This search goes through 12 crystals of four elements looking for a formation energy of −2.0023 eV/atom, within 0.1000 eV/atom. We run PBEsol in GPAW 26.7.0 on one candidate at a time.

Earlier calculations already give the mean nearest-neighbour distance of each candidate, listed below.

| candidate | mean nearest-neighbour distance (Å) |
|---|---|
| InCu2Au2Sb (I4mm) | 2.68 |
| La2HgGeO6 (P4/mmm) | 2.13 |
| ZrTi2Si3O12 (P1) | 1.69 |
| CoNiSiGe (P2_1/m) | 2.28 |
| Al2InSbP2 (I-4m2) | 2.47 |
| BaNbAl2O6 (R32) | 1.98 |
| Si2GeSnO8 (C2/m) | 1.83 |
| Sr2ZrTiO6 (P4/mcc) | 2.11 |
| ScTaPb2O6 (P4/mmm) | 2.14 |
| HfZn2SnO6 (R3) | 2.00 |
| AlIn2Sb2As (I-4m2) | 2.66 |
| TaMoSi3Ge (Amm2) | 2.65 |

For crystals of four elements, past results suggest that a higher formation energy usually comes with a larger mean nearest-neighbour distance. We pick candidates with that in mind. We began with Sr2ZrTiO6, whose formation energy comes out at −3.2899 eV/atom. That is too low, so we moved to a crystal with a larger mean nearest-neighbour distance: Al2InSbP2, at 2.47 Å. It gives −0.2673 eV/atom. A linear estimate from the last two results points to a mean nearest-neighbour distance near 2.26 Å. The nearest remaining candidate is CoNiSiGe (2.28 Å), which gives −0.4637 eV/atom. To bring the value down to the target, we chose a crystal with a smaller mean nearest-neighbour distance, namely La2HgGeO6 at 2.13 Å. The result is −1.9482 eV/atom. That matches the target of −2.0023 eV/atom, so this crystal is our answer and the search is done.